Setting the minimum direct gap of MgZn3O4 (Cm) by biaxial strain in the (001) plane

At what biaxial strain in the (001) plane does the minimum direct gap of MgZn3O4 (Cm) reach 0.98 eV, within 0.01 eV? We answer this with PBE calculations in VASP. We can carry out calculations at 0, +1.5, +3 and +4.5 %, and at no other settings.

We started at 0 %, which gives 1.26 eV.

Starting from an extreme setting gave a value above the target. That leaves only the settings on one side, and +3 % comes next, at 1.08 eV.

A straight line through the last two runs reaches the target at about +4.7 %. The nearest available setting is +4.5 %, which gives 0.98 eV.

That is within the tolerance of the target, so the search stops here.